Identification of a crystal with a given band gap among crystals of 5 elements

It was to be determined which of 9 crystals of 5 elements has a band gap of 1.151 eV within 0.100 eV. Candidates were calculated one after the other using GPAW 26.7.0 at the HSE06@PBE level. The calculations were based on structures relaxed in advance with PBEsol. The table below gives the previously known mean atomic mass of each candidate.

```
candidate               mean atomic mass (u)
ZrSi3GeSnN8 (R3m)                         34
Mg3ZnCd2Se3S3 (P31m)                      58
AlGa10InAs2P10 (P1)                       54
Cs2GePbI2Br4 (I4/mmm)                    112
MgZrHfPbO6 (I-4)                          60
CsBe2BO3F2 (R32)                          28
KNaTaNbO6 (Pmmm)                          43
SrCaLi4Nb4O14 (Amm2)                      31
Zn2Cd2TeSeS2 (P-42_1m)                    78
```

Earlier results for crystals of 5 elements show that those with a higher mean atomic mass mostly have a smaller band gap. This is used to guide the choice of candidates.

The search was started with MgZrHfPbO6. Its band gap was found to be 4.597 eV. Since the last result was too high, a candidate with a higher mean atomic mass was taken. For Cs2GePbI2Br4 (112 u), 1.215 eV was obtained. This crystal meets the tolerance and is recorded as the result of the search, which required two runs.